For TaNbP2 (Imm2), I searched for the biaxial strain in the (010) plane that gives a volume per atom of 15.35 Å³, within 0.03 Å³. The runs used PBEsol in SIESTA. I can only run it at -3, -2, -1 and 0 %.

Starting at -3 %, I got 15.03 Å³. Right now the value is too low. Since stretching a crystal usually gives it more volume, I moved to -2 %. The value there is 15.21 Å³. From the last two runs, a linear estimate gives about -1.2 %. The closest available choice is -1 %. The result there is 15.36 Å³. This one is within the tolerance. The search is finished.